Target: a density of 13.83 g/cm³ (tolerance 0.02 g/cm³) for TaNb2AlW4 (P4/mmm), adjusted through the biaxial strain in the (110) plane. Method: PBE, VASP. Within this data set, the setting takes the values 0, +1.2, +2.4 and +3.6 % only.

A first run was made at +3.6 %. It gives 13.55 g/cm³.

The value obtained so far is too low, and stretching a crystal usually lowers its density. The search therefore moved to +2.4 %, where the result is 13.69 g/cm³.

A straight line through the last two runs reaches the target at about +1.2 %. The nearest available setting is +1.2 %, which gives 13.82 g/cm³.

The deviation from the target of 13.83 g/cm³ is within the tolerance, and the search ends after three runs.